**Finding a crystal with a wanted formation energy among crystals of space group P4_2/mnm**

Which of 10 crystals of space group P4_2/mnm has a formation energy of -2.678 eV/atom, within 0.100 eV/atom? We compute the formation energy one candidate at a time with PBEsol in VASP 6.6.1. Below are the mean nearest-neighbour distances of the candidates, as found in earlier calculations.

| candidate | mean nearest-neighbour distance (Å) |
|---|---|
| LuNi4As2 | 2.421 |
| WSe2 | 2.478 |
| V2MoSe6 | 2.384 |
| Na3AuO3 | 2.117 |
| In3Co | 2.584 |
| CoSb2O6 | 2.006 |
| NbO2 | 2.011 |
| ZnS | 2.296 |
| Li2TiF6 | 1.905 |
| TiO2 | 1.944 |

The choice is guided by earlier results for crystals of space group P4_2/mnm: where the mean nearest-neighbour distance is larger, the formation energy is mostly higher.

For LuNi4As2, the first candidate, the result is -0.670 eV/atom.

Too high. Next is NbO2, with the smaller mean nearest-neighbour distance of 2.011 Å, giving -2.649 eV/atom.

The target, -2.678 eV/atom, is met within tolerance, so the search ends with this crystal after two runs.